**Mean nearest-neighbour distance of Li2O (antifluorite) as a function of biaxial strain in the (001) plane**

Calculations with PBEsol in VASP 6.6.1 are used to determine the biaxial strain in the (001) plane at which Li2O (antifluorite) has a mean nearest-neighbour distance of 1.9556 Å, within 0.0020 Å. Calculations are available only at -3, -2, -1 and 0 %, so the question can be answered only for these settings.

The search begins at -2 %, where the result is 1.9622 Å.

It is known that stretching a crystal usually moves its atoms apart. With the current value too high, the search therefore continues at -3 %, where the result is 1.9507 Å. The target 1.9556 Å falls between the results for -3 % and -2 %, which are adjacent settings. Both miss the tolerance. Closest: -3 %, at 1.9507 Å. A straight line between the two results crosses the target near -2.6 %.